### Finding the biaxial strain in the (001) plane that gives AlGaWO6 (P-42_1m) the strain normal to the plane we want

To find the biaxial strain in the (001) plane at which the strain normal to the plane of AlGaWO6 (P-42_1m) comes to 0.59 % (within 0.06 %), I did a series of PBE calculations with VASP. Runs are possible at -1, -0.5, +0.5 and +1 % and at no setting in between.

At +0.5 %, the first result was -0.29 %.
With the current value too low, and given that a crystal that is stretched in a plane usually gets thinner across it, the sensible next step was -1 %. It produced 0.62 %.
With that, the target of 0.59 % is met within the tolerance, and the search is done.
Interpolating between the runs, exactly 0.59 % would be reached at about -0.951 %.